For ZnS (zinc blende), the task is to tune the thickness of a film with (110) faces until the minimum direct gap is 4.29 eV to within 0.02 eV. The calculations were done with PBE0@PBE in GPAW. Before these calculations, the structures had been relaxed with PBEsol, which is another method. For reference, the setup only allows runs at 3.8, 7.6, 11.4 and 15.1 Å.

At 3.8 Å, the first calculation comes out at 4.76 eV. That first value was too high, and because it came from the setting at the edge of the range, there's just one direction left to try. 7.6 Å came next and gave 4.42 eV. That was a step in the right direction but too small. At 11.4 Å, further on, the result is 4.32 eV. Still not there, though the change went the right way. The next run, at 15.1 Å, gives 4.28 eV. The search ends at 15.1 Å, with 4.28 eV against 4.29 eV, after four runs in total.